Which strain along [0001] under uniaxial stress gives BaSrCaMgSi2O8 (P3m1) a mean nearest-neighbour distance of 1.827 Å, within 0.002 Å? Runs with PET-OMAD-S in UPET 0.3.1 are used to find it. Runs are available only at -3, -1.5, 0, +1.5 and +3 %.

Starting at 0 %, the calculation gives 1.836 Å. So far the result is too high. Because stretching a crystal usually moves its atoms apart, the search moved to -1.5 %. That run gave 1.828 Å. The search finished after two runs. The last result is within the tolerance.